Identification of a crystal of prescribed band gap among crystals of space group Cmcm

A band gap of 0.9 eV, within 0.2 eV, was sought among 14 crystals of space group Cmcm by calculating one candidate at a time with PBEsol in ABINIT. The candidates are listed below together with their formation energy, as determined in earlier calculations.

| candidate | formation energy (eV/atom) |
|---|---|
| KH2ClO | −1.454 |
| AgH2ClO | −0.773 |
| NaH2ClO | −1.401 |
| BaPd | −0.479 |
| Na2SnO3 | −1.612 |
| LiH2ClO | −1.440 |
| ZrSi | −1.026 |
| MgSO4 | −2.027 |
| LiH2BrO | −1.367 |
| NaLiCrO4 | −2.020 |
| Y3TaO7 | −3.505 |
| Li2CrO4 | −2.059 |
| NaMg2 | 0.091 |
| NaMgF3 | −3.198 |

Earlier results for crystals of space group Cmcm show that those with a higher formation energy mostly have a smaller band gap. This relation was used to guide the choice of candidates. The calculation for MgSO4, taken first, gave 5.6 eV. A crystal with a higher formation energy was needed after this high value, and NaMg2, at 0.091 eV/atom, was calculated, giving 0.0 eV. Drawing a straight line through the last two results gives a formation energy of about −0.249 eV/atom. Calculation of BaPd, the nearest remaining candidate at −0.479 eV/atom, yielded 0.0 eV. As the value fell short of the target, AgH2ClO, whose formation energy is lower at −0.773 eV/atom, was calculated next and gave 1.6 eV. The search for a crystal with a target of 0.9 eV ended without success. It was inferred from the results and from the guiding rule that the formation energy of such a crystal should lie between −0.773 eV/atom and −0.479 eV/atom. No untried candidate was available in this range, and the closest result recorded was AgH2ClO's, at 1.6 eV.